## Candidates among crystals that contain antimony for a specified effective hole mass

The aim is to find, among 13 crystals that contain antimony, a crystal with an effective hole mass of 2.32 mₑ, to within 0.07 mₑ. Each candidate is calculated in turn with r2SCAN in VASP. Structures had been relaxed with PBE prior to these runs. Known band gaps from earlier calculations, one per candidate:

```
candidate,structure,band gap (eV)
Al2GaIn2Sb5,Cm,0.538
Al4SbAs3,P-43m,1.115
Al2SbAs,P3m1,0.688
LaLu2SbO6,R32,1.219
AgSbS2,C2/c,1.580
AlGaSbP,Pmm2,0.500
TaAg2SbO6,R-3,2.055
Li2TaSbO6,R-3,3.384
Ti2AgSbO6,R3,2.517
Nb2MnCoSb2,R3m,0.439
InTl2SbS4,P-42m,1.218
Al12SbAs8P3,Cm,1.684
Al2Ga2SbAs3,Pm,0.602
```

Among crystals that contain antimony, a larger band gap has mostly gone with a larger effective hole mass in earlier results. This guides which candidate I try next.

1. The search begins with Al2GaIn2Sb5, with an effective hole mass of 0.09 mₑ.
2. That is too low, so I turn to a crystal with a larger band gap: Ti2AgSbO6, at 2.517 eV. It gives 1.54 mₑ.
3. Too low. I pick Li2TaSbO6, with a larger band gap of 3.384 eV, and get 2.31 mₑ.

It matches the target of 2.32 mₑ, and I stop after three runs.